# Picking one of the crystals with the wurtzite structure to match a lattice parameter c

Target: lattice parameter c equal to 5.6794 Å within 0.0700 Å, among 9 crystals with the wurtzite structure. Method r2SCAN, code GPAW 26.7.0, one candidate per run. Mean atomic mass is available for all candidates beforehand:

| candidate | mean atomic mass (u) |
|---|---|
| AgBr | 93.9 |
| GaAs | 72.3 |
| CuF | 41.3 |
| GeC | 42.3 |
| BN | 12.4 |
| TaN | 97.5 |
| InAs | 94.9 |
| ZnO | 40.7 |
| MgS | 28.2 |

For crystals with the wurtzite structure, previous results show a trend: higher mean atomic mass, mostly larger lattice parameter c. The choice of candidates follows it.

Starting with AgBr, the lattice parameter c comes out as 7.1301 Å.

Above target, so the next candidate has a lower mean atomic mass: GeC at 42.3 u. It gives 5.3067 Å.

Too low, so next a crystal with a higher mean atomic mass: GaAs (72.3 u), which gives 6.5992 Å.

Result after three runs: no hit. Based on the values so far and the search rule, the crystal being sought should have a mean atomic mass between 42.3 u and 72.3 u, but none of the untried candidates falls in that range. Closest was GeC at 5.3067 Å.